Candidates: 10 films with (11-20) faces. Wanted: a surface energy of 1.49 J/m², allowing 0.06 J/m². Each is calculated in turn with r2SCAN in the unnamed plane-wave code.

Earlier calculations already give the mean nearest-neighbour distance of every candidate. Listed below.

```
candidate         crystal structure    film  mean nearest-neighbour distance (Å)
Mg2ZnO3(11-20)                P-3m1   6.0 Å                                1.991
CoAgO2(11-20)                  R-3m   7.1 Å                                1.912
Ga2AsP(11-20)                   R3m  11.8 Å                                2.366
Al5SbAs3P(11-20)                R3m   4.0 Å                                2.385
Pb5Te3Se2(11-20)               R-3m   4.5 Å                                2.933
CdHgTeS(11-20)                  R3m   4.4 Å                                2.549
CuBi(11-20)               NiAs type   4.4 Å                                2.588
HgZnTe2(11-20)                  R3m   6.7 Å                                2.656
InCdSbS(11-20)                  R3m   8.8 Å                                2.589
Sc2SeC(11-20)                   R3m   7.6 Å                                2.199
```

Guide for the search: among films with (11-20) faces, the mean nearest-neighbour distance and the surface energy have mostly moved in opposite directions in earlier results, a larger mean nearest-neighbour distance going with a lower surface energy. Began with InCdSbS(11-20) and got 0.32 J/m². Result below target. Next candidate Mg2ZnO3(11-20), whose mean nearest-neighbour distance of 1.991 Å is smaller. It gives 2.13 J/m². Linear estimate from the last two results: target near a mean nearest-neighbour distance of 2.202 Å. Closest remaining candidate is Sc2SeC(11-20) (2.199 Å). Result: 0.76 J/m². Search finished after three runs with no match. On the present results and the search rule, the mean nearest-neighbour distance wanted lies between 1.991 Å and 2.199 Å. The untried candidates all fall outside that range. Of those calculated, Mg2ZnO3(11-20) came closest, at 2.13 J/m².